At which thickness of a film with (0001) faces does Na3Bi (P6_3/mmc) have a mean nearest-neighbour distance of 3.183 Å, within 0.002 Å? To find out, we run SevenNet-l3i5 calculations in SevenNet at several settings. Calculations are available only at 4.8, 9.6, 14.4 and 19.3 Å, so the answer has to be chosen from among these settings.

We begin at 4.8 Å and obtain 3.147 Å. We started at one end of the available settings, and the value there is too low. Only the settings on the opposite side can help, so the next run uses 14.4 Å and yields 3.177 Å.

We are closer but not yet there, so the next run goes further, to 19.3 Å, and gives 3.184 Å. That is the answer: 19.3 Å, with a value of 3.184 Å, meets the target of 3.183 Å, found after three runs.